This section describes a search among 16 elemental crystals for a maximum zone-centre phonon frequency without LO shift of 147.56 cm⁻¹ (tolerance 9.00 cm⁻¹). Candidates were calculated sequentially with PBE in VASP.

The following table lists, for each candidate, the volume per atom established in earlier calculations.

| candidate | structure | volume per atom (Å³) |
|---|---|---|
| Lu | hcp | 29.16 |
| Sc | hcp | 24.65 |
| Ge | diamond | 23.86 |
| Ti | P6/mmm | 17.06 |
| Hg | P6/mmm | 30.16 |
| Ge | P4_32_12 | 21.49 |
| Ru | hcp | 13.75 |
| Bi | R-3m | 36.83 |
| Ta | P6/mmm | 18.64 |
| Y | hcp | 32.82 |
| Sm | hcp | 38.62 |
| Sn | P6_3/mmc | 36.73 |
| Rb | hcp | 91.04 |
| Ti | hcp | 17.30 |
| Nb | P6/mmm | 18.43 |
| Ge | I4_1/amd | 19.44 |

Previous results for elemental crystals show a general tendency for the maximum zone-centre phonon frequency without LO shift to be lower when the volume per atom is larger, and candidates were chosen with this in mind.

The calculation for Sm, the first candidate, gives 85.51 cm⁻¹. Since the result is too low, a candidate with a smaller volume per atom was selected, namely Ge (diamond) (23.86 Å³), which gives 274.78 cm⁻¹. Joining the last two points by a straight line suggests a volume per atom of roughly 33.78 Å³. We therefore calculated Y (32.82 Å³), the closest of those left, obtaining 151.92 cm⁻¹. This is the crystal sought, identified after three runs.